Here the question is which of 8 films with (11-20) faces that contain indium has a surface energy of 0.49 J/m², within 0.04 J/m². To answer it, I calculate the surface energy with MACE-MPA-0 in MACE, one crystal at a time.

Earlier calculations give the mean nearest-neighbour distance of each candidate, listed in the table below.

\begin{tabular}{lrrr}
\hline
candidate & crystal structure & film & mean nearest-neighbour distance (Å) \\
\hline
Al5In2(11-20) & R-3m & 6.2 Å & 2.77 \\
GaInAsP(11-20) & R3m & 10.3 Å & 2.48 \\
InAlN2(11-20) & P3m1 & 5.0 Å & 1.91 \\
InSb2P3(11-20) & P-6m2 & 9.3 Å & 2.50 \\
Ga2InSb2As(11-20) & P3m1 & 8.8 Å & 2.61 \\
InNiAuSn(11-20) & P3m1 & 4.2 Å & 2.57 \\
ScInO3(11-20) & R3c & 5.5 Å & 2.05 \\
AlInSbAs(11-20) & R3m & 8.6 Å & 2.58 \\
\hline
\end{tabular}

For films with (11-20) faces that contain indium, earlier results suggest that the surface energy is mostly lower where the mean nearest-neighbour distance is larger. I let this guide the search.

For AlInSbAs(11-20), the first crystal I calculate, the result is 0.34 J/m². To bring the value up, I go to a crystal with a smaller mean nearest-neighbour distance: GaInAsP(11-20) (2.48 Å). It gives 0.50 J/m². This is the crystal I was looking for, so the search ends here.